### Which of the crystals of two elements has the wanted band gap

Here's a search through 12 crystals of two elements for a band gap of 2.04 eV (tolerance 0.08 eV). Each band gap is a PBEsol+SOC calculation in the unnamed plane-wave code, done one candidate at a time.

Known mean atomic mass for all candidates:

| candidate | structure | mean atomic mass (u) |
|---|---|---|
| BaS3 | P-42_1m | 58 |
| GaSb | zinc blende | 96 |
| Ir2P | antifluorite | 138 |
| In2Pt | antifluorite | 142 |
| Rb2S | antifluorite | 68 |
| TiAs | P4/mmm | 61 |
| Bi2Se3 | R-3m | 131 |
| TlI | CsCl type | 166 |
| InTe | rock salt | 121 |
| K2Te | antifluorite | 69 |
| LiI | rock salt | 67 |
| Li2Te | antifluorite | 47 |

The earlier results for crystals of two elements point to a trend: a higher mean atomic mass mostly goes along with a smaller band gap. That's what guides the choice here.

I started with Bi2Se3, which gives 0.31 eV. Since the result is below the target, I picked a crystal with a lower mean atomic mass, K2Te with 69 u, and got 1.95 eV. A straight-line fit to the last two points suggests a mean atomic mass of about 66 u. That makes LiI (67 u) the best remaining pick, and it comes out at 3.77 eV. Too high. Moving to a higher mean atomic mass, the next candidate is Rb2S (68 u), which gives 2.02 eV. It's within the tolerance, so this is the one. Total: four runs.